Search over pressure for a wanted change in volume per atom of In2NiCu2Ag3 (R3m)

This search looked for the pressure that brought the change in volume per atom of In2NiCu2Ag3 (R3m) to -9.851 %, with a tolerance of 0.400 %, using r2SCAN in VASP 6.6.1. The set of settings at which runs could be made was restricted to 5, 10, 15 and 20 GPa.

The first run, at 20 GPa, gave -11.815 %. The first run sat at one end of the range of settings and fell short of the target. With settings left on one side only, 15 GPa was chosen next. It gave -9.595 %. This was within the tolerance of the target, and the search ended after two runs.